Our goal is a crystal with a work function of 4.928 eV, allowing 0.050 eV either way. There are 14 films with (110) faces to choose from, and each calculation, done with PBEsol in VASP 6.6.1, covers one of them.

From earlier calculations we already know the mean nearest-neighbour distance of every candidate:

| candidate | crystal structure | film | mean nearest-neighbour distance (Å) |
|---|---|---|---|
| NiPdSi2(110) | Pmm2 | 4.6 Å | 2.3403 |
| AlNi2Si(110) | – | 8 Å, Si at the surface | 2.4104 |
| ScBi(110) | rock salt | 12.6 Å | 2.9325 |
| LuNiP(110) | half-Heusler | 6.1 Å | 2.4135 |
| AlNi(110) | CsCl type | 12.1 Å | 2.4478 |
| Li(110) | – | 10 Å, Li at the surface | 2.9015 |
| ZnCdPt2(110) | P4/mmm | 6.1 Å | 2.6402 |
| TiW6(110) | C2/m | 13.0 Å | 2.6394 |
| Ta4SeS(110) | P4mm | 4.7 Å | 2.5660 |
| ScAg(110) | CsCl type | 14.4 Å | 2.8545 |
| FeNi(110) | – | 9 Å, Fe at the surface | 2.4384 |
| Co3Ni2Ru(110) | Pmmm | 8.1 Å | 2.4150 |
| AlCo2Cu2(110) | Imm2 | 4.1 Å | 2.3888 |
| MgCuSn(110) | half-Heusler | 6.5 Å | 2.6228 |

For films with (110) faces, earlier results show the mean nearest-neighbour distance and the work function mostly moving in opposite directions, so a larger mean nearest-neighbour distance suggests a smaller work function. That guides our choice.

As a first try we take AlCo2Cu2(110). The calculated work function is 4.818 eV.

Being below the target, the result points to a smaller mean nearest-neighbour distance. For NiPdSi2(110) (mean nearest-neighbour distance 2.3403 Å), the calculation gave 4.920 eV.

That matches the target of 4.928 eV, so the search ends with this crystal.